To find which of 12 films that contain zinc reaches an ionisation energy of 6.36 eV within 0.06 eV, the candidates are calculated one after another with GPAW 26.7.0 at the HSE06@PBE level. All crystals were first relaxed at the PBEsol level, and these structures were then used throughout.

Earlier calculations provide the band gap for every candidate, as summarised below.

| candidate | crystal structure | film | band gap (eV) |
|---|---|---|---|
| ZnS(110) | zinc blende | 17.1 Å | 3.53 |
| Li2ZnGeO4(010) | C2/m | 4.4 Å | 3.38 |
| ZnCdTe2(11-20) | R3m | 8.9 Å | 2.36 |
| ZnCdTeSe(11-20) | P3m1 | 6.4 Å | 2.67 |
| MgZnO2(110) | P4/mmm | 10.6 Å | 3.01 |
| MgZnTe2(11-20) | P3m1 | 11.0 Å | 2.91 |
| Zn2HgTe3(11-20) | P3m1 | 8.8 Å | 2.03 |
| ZnCdO2(100) | Pmn2_1 | 5.1 Å | 2.55 |
| MgZn3Se2S2(11-20) | P3m1 | 3.9 Å | 4.06 |
| MgZnCdO3(010) | Cm | 8.3 Å | 2.91 |
| ZnCd2Te2Se(11-20) | P3m1 | 8.8 Å | 2.16 |
| MgZnHF3(110) | Cmcm | 13.5 Å | 7.13 |

Among films that contain zinc, earlier results indicate that a larger band gap mostly goes together with a higher ionisation energy, which served as a guide in selecting the next candidate.

The search starts with MgZn3Se2S2(11-20), for which the calculation gives 7.02 eV. Because the last value is too high, MgZnO2(110) is chosen next for its smaller band gap of 3.01 eV, yielding 5.87 eV. Joining the last two results by a straight line suggests a band gap near 3.46 eV. The nearest remaining candidate is ZnS(110), with 3.53 eV, for which the result is 6.86 eV. A straight line through the last two points indicates a band gap of about 3.27 eV, and Li2ZnGeO4(010), whose band gap of 3.38 eV is the nearest among the rest, returns 6.83 eV. After four runs, the search ends without a match. Both the accumulated results and the selection rule point to a band gap between 3.01 eV and 3.38 eV for the sought crystal, but no remaining candidate lies in this range, and the nearest result, 6.83 eV, belongs to Li2ZnGeO4(010).